For AlFe2B2 (Cmmm), we search for the biaxial strain in the (001) plane that gives a density of 5.835 g/cm³, with a tolerance of 0.008 g/cm³. The calculations use PBEsol in VASP. The settings we are able to run are 0, +0.8, +1.6 and +2.4 %, and no others.

Starting at 0 %, we obtain 5.983 g/cm³. We know that stretching a crystal usually lowers its density. With the current value too high, that points towards +1.6 %, and the run there gives 5.875 g/cm³. Fitting a straight line to the last two points gives about +2.19 %. The closest setting we can use is +2.4 %, with a result of 5.831 g/cm³. That falls within the tolerance, so the search is finished.

The following table gives each run mentioned so far, in the order in which it was made.

| strain (%) | density (g/cm³) |
|---|---|
| 0 | 5.983 |
| 1.6 | 5.875 |
| 2.4 | 5.831 |